Question: which strain along [0001] under uniaxial stress gives ZrCu2P2 (P-3m1) a volume per atom of 14.845 Å³, to within 0.020 Å³? Runs with UPET at the PET-OMAD-S level settle it. No setting other than -2.4, -1.2, 0, +1.2 and +2.4 % can be run.

At +2.4 %, the starting value is 15.189 Å³.

The current value is too high. Stretching a crystal usually gives it more volume, so +1.2 % is the next choice, and it gives 15.103 Å³.

A straight line through the last two runs reaches the target near -2.4 %. The nearest available setting, -2.4 %, gives 14.853 Å³.

That matches 14.845 Å³ within tolerance, so the search stops here, after three runs.

Every run, listed in the order it was made:

| strain (%) | volume per atom (Å³) |
|---|---|
| 2.4 | 15.189 |
| 1.2 | 15.103 |
| -2.4 | 14.853 |